Selection of a crystal by maximum zone-centre phonon frequency without LO shift from crystals of two elements

We sought, among 11 crystals of two elements, a crystal with a maximum zone-centre phonon frequency without LO shift of 396.2 cm⁻¹ to within 10.0 cm⁻¹. Candidates were calculated one after another with HSE06 using the unnamed plane-wave code.

As a starting point, the table below lists the volume per atom of each candidate as obtained in earlier calculations.

```
candidate            volume per atom (Å³)
MgO (rock salt)                       9.3
GaSb (rock salt)                     23.6
GaAs (rock salt)                     18.9
CdS (wurtzite)                       25.5
TaMo (CsCl type)                     16.5
GaBi (rock salt)                     26.0
GaN (rock salt)                       9.3
AlSb (Cmcm)                          23.4
Li2O (antifluorite)                   7.9
HfMo2 (cubic Laves)                  17.8
GaP (rock salt)                      16.7
```

The choice of candidates was guided by earlier results for crystals of two elements, in which a larger volume per atom mostly goes with a lower maximum zone-centre phonon frequency without LO shift.

We began with HfMo2, for which the maximum zone-centre phonon frequency without LO shift is 334.5 cm⁻¹.

The value lies below the target. The next candidate, GaP, has a smaller volume per atom of 16.7 Å³ and gives 131.9 cm⁻¹.

Contrary to the rule of thumb, the result for GaP moved away from the target, indicating that the volume per atom is not the only factor. With the value below the target, the search moved to Li2O, a crystal with a smaller volume per atom (7.9 Å³), which gives 541.6 cm⁻¹.

With the value above the target, the search moved to MgO, a crystal with a larger volume per atom (9.3 Å³), which gives 393.7 cm⁻¹.

This agrees with the target of 396.2 cm⁻¹ within the tolerance, so this crystal is the one sought, identified after four runs.